Searching crystals of space group Fm-3m for a chosen Debye temperature

Among 10 crystals of space group Fm-3m, we look for one with a Debye temperature of 265.2 K, within 10.0 K. The Debye temperature is calculated with LDA using the unnamed code, for one candidate after another. The table below gives the known mean atomic mass of each candidate.

| candidate | mean atomic mass (u) |
|---|---|
| LiPd7 | 93.99 |
| LiAg7 | 95.25 |
| BaLaZr2O6 | 55.47 |
| BaLaFe2O6 | 48.39 |
| CaSiF6 | 22.77 |
| CoPt7 | 178.06 |
| BaLaTi2O6 | 46.80 |
| BaSrHf2O6 | 67.79 |
| BaSrNb2O6 | 50.68 |
| LiPt7 | 171.56 |

In earlier results for crystals of space group Fm-3m, the mean atomic mass and the Debye temperature have mostly moved in opposite directions, so that a higher mean atomic mass usually means a lower Debye temperature. We follow this pattern when choosing the next candidate.

First we calculate CaSiF6 and obtain 467.8 K.

This is too high, so a crystal with a higher mean atomic mass comes next: LiAg7, with 95.25 u. It gives 266.0 K.

This crystal therefore meets the target, and the search stops after two runs.